The question here is which of 12 crystals of three elements has a longitudinal speed of sound of 3.2 km/s, within 0.1 km/s. The longitudinal speed of sound is calculated with PET-OMat-S in UPET, one candidate at a time. The table below lists the volume per atom of each candidate, taken from earlier calculations.

```
candidate  structure  volume per atom (Å³)
CoNi4Si10       Immm                13.144
TiRu2W        P4/mmm                14.784
MgCd2Te3       I-4m2                35.717
TaAl10Cu         R-3                16.117
NbV2C           Cmcm                12.035
V3Ir4W          Imm2                14.273
NiWF6            R-3                14.271
Al3In5P8        C2/m                19.997
Al2AuPt       P2_1/c                16.835
Al2CuPt         P4mm                14.561
TaNb2W3           P1                17.125
CoCu2Ag         P2/m                13.170
```

The choice is guided by what earlier results show for crystals of three elements: where the volume per atom is larger, the longitudinal speed of sound is mostly lower. For the first candidate, TaAl10Cu, the longitudinal speed of sound comes out as 5.5 km/s. The value is too high, which points to a larger volume per atom. The next choice, Al3In5P8 at 19.997 Å³, yields 4.4 km/s. The result lies above the target, so the search moves to a larger volume per atom. MgCd2Te3, at 35.717 Å³, gives 3.2 km/s. This crystal meets the target of 3.2 km/s, and the search stops after three runs.